The question addressed here is at which biaxial strain in the (0001) plane the density of NiSe (NiAs type) equals 7.30 g/cm³ to within 0.02 g/cm³. Calculations with PBE in SIESTA 5.4.2 are used to answer it. The available runs are restricted to the settings -2, -1, 0, +1 and +2 %.

The initial run is made at +2 % and gives 7.21 g/cm³. As the current value is too low and stretching a crystal usually lowers its density, the search moves to +1 %. The result there is 7.29 g/cm³. This meets the target within the tolerance, and the search is concluded.